Aim: to find which of 12 crystals of space group P4/mmm that contain ruthenium has a transverse speed of sound of 3.36 km/s, within 0.04 km/s. The transverse speed of sound is calculated with PBEsol in VASP 6.6.1, one candidate at a time. For each candidate, the mean nearest-neighbour distance is already available from previous calculations, as follows.

| candidate | mean nearest-neighbour distance (Å) |
|---|---|
| Al4CoPtRu2 | 2.54 |
| TaAl2Ru3 | 2.62 |
| Ti2RuMo | 2.66 |
| Al3Rh2Ru | 2.56 |
| RhRu | 2.65 |
| Ti2CuRu | 2.63 |
| IrRu | 2.68 |
| CoRu | 2.54 |
| Nb2CuRu | 2.71 |
| AlRu2Si | 2.54 |
| Co2RuMo | 2.56 |
| Al5CuRuW | 2.62 |

For crystals of space group P4/mmm that contain ruthenium, previous results show that the transverse speed of sound is mostly lower where the mean nearest-neighbour distance is larger. The next candidate is chosen with this in mind.

The first candidate is RhRu, and its transverse speed of sound comes out at 3.99 km/s.

Too high. Moving to a larger mean nearest-neighbour distance, the search takes Nb2CuRu, whose mean nearest-neighbour distance is 2.71 Å, and obtains 2.37 km/s.

Joining the two latest results by a straight line places the target near a mean nearest-neighbour distance of 2.67 Å. Ti2RuMo, with 2.66 Å, is the nearest remaining candidate and yields 3.15 km/s.

Search concluded without a match. On the results so far and the selection rule, the sought crystal should have a mean nearest-neighbour distance between 2.65 Å and 2.66 Å, yet none of the remaining candidates falls within that interval. The closest value obtained was that of Ti2RuMo, at 3.15 km/s.